Using PBE+D3(BJ) in VASP, we calculate the volume per atom of 12 crystals that contain mercury one at a time until one comes to 23.2 Å³, within 0.9 Å³. Each candidate comes with a known mean atomic mass, as listed below.

| candidate | mean atomic mass (u) |
|---|---|
| HgTe (P3_121) | 164.1 |
| HgSe (P3_121) | 139.8 |
| HgH4C4N2Cl2 (P-1) | 27.0 |
| HgTe (zinc blende) | 164.1 |
| HgTe (P4/nmm) | 164.1 |
| HgTe (rock salt) | 164.1 |
| HgS (rock salt) | 116.3 |
| HgF2 (fluorite) | 79.5 |
| HgC2S2N2 (C2/m) | 45.2 |
| HgTe (P3_221) | 164.1 |
| HgI2 (P4_2/nmc) | 151.5 |
| HgH4C4N2Cl2 (C2/m) | 27.0 |

For crystals that contain mercury, earlier results suggest that the volume per atom is mostly larger where the mean atomic mass is higher. We let this guide the search. For the first candidate, HgC2S2N2, the calculation gives 19.7 Å³. Too low, so we move to a higher mean atomic mass and try HgF2 (79.5 u). Its result is 14.8 Å³. With HgF2, the result went away from the target, contrary to the rule of thumb. Clearly the mean atomic mass is not the whole story, but we continue. To bring the result up, we choose HgSe, whose mean atomic mass is higher at 139.8 u. The calculation gives 23.5 Å³. With this result inside the tolerance, the search has found its crystal after three runs.